The question was which of 13 crystals of space group Imma reaches a formation energy of −2.8367 eV/atom within 0.1000 eV/atom, and we answered it by calculating one candidate at a time with PBEsol in GPAW 26.7.0. Below, each candidate is shown with its known mean atomic mass.

```
candidate  mean atomic mass (u)
Na2AlNiF7                    24
YCu2                         72
LuVO3                        55
ZrAlAu                      105
Mg4TeSeS2                    46
SrPdPt                      130
SiGe2                        58
NbBiTe4                     135
Ti2CdSi                      59
CuAgHg                      124
NbCoCu                       72
ZrSnS4                       56
CeFeRu                       99
```

In earlier results for crystals of space group Imma, the formation energy was mostly higher where the mean atomic mass was higher. The search uses this as a guide. The first candidate is Mg4TeSeS2, whose formation energy comes out as −1.2063 eV/atom. Too high, so a lower mean atomic mass was needed next. Na2AlNiF7, with a mean atomic mass of 24 u, yields −2.7552 eV/atom. The result falls within the tolerance, so this is the crystal the search was looking for.